Among 11 crystals of space group P3m1, I want the one whose volume per atom comes to 21.7 Å³ within 0.7 Å³. The volume per atom is calculated with LDA in SIESTA, candidate by candidate.

The candidates with their known mean atomic mass:

```
candidate	mean atomic mass (u)
InAlN2	42.45
In2SeS	85.17
Ti2SeS3	45.15
Ca2AsI	70.49
ZrSn3Te3Se5	102.08
AlGa2AsP2	50.55
Sn4Te7Se	120.58
NbRuN2	55.50
W3MoTe3Se5	118.76
TiPbSeC	86.51
Sn2SeS3	68.76
```

For crystals of space group P3m1, earlier results suggest that the volume per atom is mostly larger where the mean atomic mass is higher. I pick candidates on that basis.

First candidate: NbRuN2. Its volume per atom comes out as 12.1 Å³. Below target, so I go to ZrSn3Te3Se5, with a higher mean atomic mass of 102.08 u, and get 27.0 Å³. Drawing a straight line through the last two points, I expect the target near a mean atomic mass of 85.51 u. I take In2SeS (85.17 u) and get 26.6 Å³. Too high, so next a crystal with a lower mean atomic mass: Sn2SeS3, at 68.76 u. It gives 21.8 Å³. Done. Sn2SeS3 reaches 21.8 Å³, close enough to 21.7 Å³, after four runs.